Among 9 crystals of space group Immm, we looked for a crystal whose volume per atom came to 13.0 Å³, to within 0.7 Å³, running PBEsol in GPAW for one candidate at a time.

What we knew going in was the mean atomic mass of each candidate, shown below.

\begin{tabular}{lr}
\hline
candidate & mean atomic mass (u) \\
\hline
Ag5Br2Cl3 & 80.55 \\
Hf2InN3 & 85.64 \\
CrMoB4 & 31.86 \\
Cd2SnTeSe2 & 104.85 \\
Rb2VAsP & 65.55 \\
WB4 & 45.42 \\
Zn2SnSe3 & 81.06 \\
SiGeO4 & 27.45 \\
HfV2C3 & 52.73 \\
\hline
\end{tabular}

The choice was guided by earlier results for crystals of space group Immm, where those with a higher mean atomic mass mostly also had a larger volume per atom. The first candidate was WB4, and its volume per atom came out as 8.5 Å³. To bring the value up, the next pick had a higher mean atomic mass. It was Rb2VAsP, whose mean atomic mass was 65.55 u, and the result was 27.3 Å³. From the last two results, a straight line gave about 50.24 u as the mean atomic mass to aim for. Among the remaining crystals HfV2C3 was closest, at 52.73 u, and it gave 10.0 Å³. The search came up empty. What we had computed, together with the rule behind the search, put the wanted mean atomic mass between 52.73 u and 65.55 u. When we went through the candidates not yet tried, none of them had a mean atomic mass in that interval. Our closest result was 10.0 Å³, for HfV2C3.